Selecting from crystals that contain bismuth by band gap

The aim is to find which of 11 crystals that contain bismuth has a band gap of 2.52 eV, to within 0.10 eV. The band gap is calculated for one candidate at a time with LDA in FLEUR.

The candidates are listed below with their mean atomic mass, which is already known.

\begin{tabular}{lrr}
\hline
candidate & structure & mean atomic mass (u) \\
\hline
Ba2TaBiO6 & I4/m & 76 \\
Sc2AlBiO6 & R3 & 42 \\
Bi2SbSe3 & P-3m1 & 129 \\
LaAl2BiO6 & P4/mmm & 50 \\
Bi2SbTe3 & P-3m1 & 154 \\
AlNi2Bi & Pmn2\_1 & 88 \\
SnPbBi2 & R3m & 186 \\
CsBiO2 & P4mm & 93 \\
LuAl2BiO6 & P4/mmm & 53 \\
LaAl2BiO6 & R32 & 50 \\
Al2Ni4BiSb & Pm & 77 \\
\hline
\end{tabular}

Candidates are picked using a trend seen in earlier results for crystals that contain bismuth, where a higher mean atomic mass mostly goes with a smaller band gap.

First, Sc2AlBiO6 is calculated: 2.80 eV.

Since this lies above the target, the next candidate is LuAl2BiO6, with a higher mean atomic mass of 53 u. It gives 2.45 eV.

The search is complete after two runs, as this is the crystal sought.